At which strain along [100] under uniaxial stress does TiPdSi2 (Pmn2_1) have a mean nearest-neighbour distance of 2.5575 Å? A deviation of up to 0.0002 Å is accepted. The search uses PBE calculations run in VASP 6.6.1. Runs are possible only at the following settings: 0, +1, +2 and +3 %.

A first run at 0 % gives 2.5485 Å.

The current value is too low. It is known that stretching a crystal usually moves its atoms apart. The next setting is chosen on that basis. The run uses +2 %. It gives 2.5575 Å. This value is within the tolerance around the target of 2.5575 Å. The search is complete after two runs.